# Search among point defects in crystals that contain arsenic for a wanted change in volume per atom

We searched 14 point defects in crystals that contain arsenic for one with a change in volume per atom of −1.8 %, within 0.2 %, calculating the change in volume per atom of each candidate in turn with PBEsol in the unnamed plane-wave code.

The table below gives the distance to the site's neighbours for each candidate, taken from calculations made earlier.

| candidate | crystal structure | defect | mean distance to neighbours (Å) |
|---|---|---|---|
| Ga2InAs3 | Cm | S-doped, +0.8% biaxial strain in the (10-10) plane, cell of 24 atoms | 2.5177 |
| Ba2Mn3As2O2 | I-4m2 | Te-doped, cell of 36 atoms | 2.6307 |
| AgHgAsS3 | Cc | 5.56% P | 2.4059 |
| CeAs | rock salt | 6.25% Zr | 2.8285 |
| Mg2Si2AsP3 | C2 | Sb-doped, cell of 32 atoms | 2.6381 |
| Al3Ga2SbAs4 | R3m | Zn-doped, cell of 40 atoms | 2.4432 |
| In5As2P2N | R3m | 12.5% Se | 2.7028 |
| MnCrAs | P4/nmm | Mg-doped, cell of 24 atoms | 2.6861 |
| Ga4InAs5 | R3m | Hg-doped, cell of 40 atoms | 2.5834 |
| Ga3Sb2As | Cmc2_1 | 4.17% Si | 2.5562 |
| Cd2Si2As3P | C2 | S-doped, cell of 32 atoms | 2.4918 |
| Cd2As3I | C2/c | S-doped, cell of 36 atoms | 2.5422 |
| GaIn3AsP3 | Cm | Zn-doped, cell of 32 atoms | 2.3854 |
| Ba3LaAs2 | Immm | Cd-doped, cell of 30 atoms | 3.5054 |

Previous results for point defects in crystals that contain arsenic pointed to a larger change in volume per atom in those with a larger distance to the site's neighbours, and this served as the guide for the search.

First, In5As2P2N with 12.5% Se was calculated, giving a change in volume per atom of 1.2 %. Because the last result was too high, Zn-doped GaIn3AsP3, with a smaller distance to the site's neighbours of 2.3854 Å, was calculated next and gave −1.7 %. That result matched −1.8 % within the tolerance, so the search stopped after two runs.